**Selecting one of the crystals of space group P4/mmm by its net spin moment per atom**

The search covers 11 crystals of space group P4/mmm. Target: a net spin moment per atom of 0.92 μB, within 0.05 μB. Each run is one r2SCAN+rVV10 calculation in VASP 6.6.1 for one candidate.

We already know the density of states near the Fermi level of every candidate from earlier calculations. Here they are.

```
candidate  DOS within 0.2 eV of the Fermi level (states/eV per atom)
Sr2NbFeO6                                                      0.138
FeNi                                                           0.585
Ba2NbFeO6                                                      0.145
VTeF2                                                          0.604
NbCo2Ni                                                        0.327
SrFeO2                                                         0.287
MnAl                                                           0.514
NbCo2Pt                                                        0.331
MnGa                                                           0.460
NbFePb2O6                                                      0.118
Sr2HfRuO6                                                      0.164
```

Among crystals of space group P4/mmm, earlier results link density of states near the Fermi level and net spin moment per atom: those with a higher density of states near the Fermi level mostly have a larger net spin moment per atom. This helps us pick. We calculate Ba2NbFeO6 first. It gives 0.48 μB. Below the target. Next candidate: SrFeO2, with a higher density of states near the Fermi level of 0.287 states/eV per atom. Result: 0.90 μB. The result is within the tolerance of the target. We have found the crystal.